For Na2O (antifluorite), we look for the pressure at which the Debye temperature equals 542.75 K to within 2.00 K. Each run uses PBEsol in VASP. Only the settings 0, 2.5, 5 and 7.5 GPa can be computed, and the search is restricted to them.

A first run at 0 GPa yields 495.49 K.
Run one was made at the edge of the available settings. Its value was too low, which leaves settings on one side only. Setting 2.5 GPa comes next and gives 519.28 K.
Drawing a straight line through the last two points gives about 5.0 GPa. The nearest setting we can use, 5 GPa, yields 534.13 K.
A linear estimate from the last two runs puts the target near 6.5 GPa. We run at 7.5 GPa, the closest available setting, and obtain 542.93 K.
This is within the tolerance, so the search stops here.

Below, the runs described above are listed in the sequence in which they were made.

```
pressure (GPa)	elastic Debye temperature (K)
0	495.49
2.5	519.28
5	534.13
7.5	542.93
```